### Thickness of a film with (0001) faces and the mean nearest-neighbour distance of Sc (hcp)

This section determines, by PBEsol calculations in VASP, the thickness of a film with (0001) faces for which the mean nearest-neighbour distance of Sc (hcp) is 3.1306 Å, within 0.0030 Å. No settings other than 5.1, 10.2, 15.3 and 20.3 Å are accessible to calculation.

The first run, at 20.3 Å, gives 3.1387 Å. At the limit of the range the value obtained was higher than required. The search therefore moves inward to 10.2 Å, for which the calculation gives 3.1122 Å. With the target bracketed by the runs at 10.2 Å and 20.3 Å, the next run is placed at 15.3 Å, giving 3.1320 Å. As this is within the tolerance of the target value, no further runs were made. The search required three runs.

In order of execution, the runs were as follows.

| thickness (Å) | mean nearest-neighbour distance (Å) |
|---|---|
| 20.3 | 3.1387 |
| 10.2 | 3.1122 |
| 15.3 | 3.1320 |